Going through crystals that contain indium to match an elastic constant C12

Here we have 14 crystals that contain indium, and we want the one whose elastic constant C12 is 62.70 GPa, give or take 5.00 GPa. The elastic constant C12 of each candidate gets calculated with LDA in SIESTA, one after the other. The table below lists the volume per atom of each candidate, known from earlier calculations.

| candidate | structure | volume per atom (Å³) |
|---|---|---|
| InAgSe2 | I-42d | 27.0 |
| In3BiO6 | R3 | 13.4 |
| In3AsN2 | I-4m2 | 18.9 |
| In3Cu2 | P-3m1 | 18.4 |
| InSb | rock salt | 27.0 |
| InAs | wurtzite | 27.8 |
| GaInAsN | P3m1 | 18.6 |
| GaInN2 | P-4m2 | 13.2 |
| In2O3 | R-3c | 12.6 |
| InAlN2 | P3m1 | 12.7 |
| InSb2BrO4 | P4/mmm | 15.3 |
| InN | zinc blende | 15.4 |
| InTe | I4/mcm | 29.8 |
| InCdAsTe | R3m | 30.0 |

We can lean on earlier results here. For crystals that contain indium, a larger volume per atom mostly comes with a lower elastic constant C12.

Our first calculation is for In3BiO6, which comes to 154.14 GPa. The value is too high. A crystal with a larger volume per atom is taken next, InAgSe2 (27.0 Å³), and gives 60.03 GPa. Here we have it: this crystal is the one we wanted.